### The biaxial strain in the (010) plane that gives SiGeP2O (P2_1) a chosen volume per atom

Here, PBEsol calculations in VASP locate the biaxial strain in the (010) plane that gives SiGeP2O (P2_1) a volume per atom of 18.88 Å³ to within 0.03 Å³. Runs are possible at 0, +0.5, +1 and +1.5 % only.

A first run at 0 % returns 18.51 Å³.
The current value is too low. It is known that stretching a crystal usually gives it more volume. This points the search to +0.5 %, and the run there gives 18.69 Å³.
By a linear estimate from the last two runs, the target lies at about +1.03 %. At the nearest setting, +1 %, the result is 18.87 Å³.
This lies within the tolerance, so the search stops here.